I looked for a band gap of 2.03 eV, within 0.10 eV, among 14 crystals that contain germanium. Each candidate was calculated in turn, using G0W0@PBE in VASP. I didn't relax the structures with the method used here. They had been relaxed with PBE beforehand.

Each candidate's mean atomic mass was already available:

| candidate | mean atomic mass (u) |
|---|---|
| SiGe (Ama2) | 50.4 |
| Si5GeSn2 (Pm) | 56.3 |
| GePN3 (Amm2) | 29.1 |
| Hf2NiPtGe2 (P-4m2) | 126.0 |
| MgGeN2 (R3m) | 31.2 |
| Si5Ge6Sn (P-4m2) | 57.9 |
| Al2SiGeO7 (Cm) | 24.2 |
| Ti2GePbO6 (I4mm) | 47.2 |
| Si5Ge (P31m) | 35.5 |
| GeSiC2 (P-4m2) | 31.2 |
| ZrHf2GeO8 (Pmm2) | 54.1 |
| ZrTiGe2O6 (Fm-3m) | 38.0 |
| ZnCdSiGeO6 (R3) | 37.4 |
| GeSnSe2 (Cm) | 87.3 |

Among crystals that contain germanium, a higher mean atomic mass mostly goes with a smaller band gap. That guides the choice here.

Al2SiGeO7 came first, with a result of 6.22 eV.

Too high. Next was GeSnSe2, with a higher mean atomic mass of 87.3 u. The result was 0.24 eV.

Drawing a straight line through the last two points gives a mean atomic mass of roughly 68.4 u. Si5Ge6Sn, at 57.9 u, is the nearest one left. It gave 0.72 eV.

Too low. Next was Si5Ge, with a lower mean atomic mass of 35.5 u. The result was 0.88 eV.

That is too low, so I picked a crystal with a lower mean atomic mass: GePN3, at 29.1 u. It gave 2.03 eV.

That matches 2.03 eV within the tolerance. This is the one. It took five runs.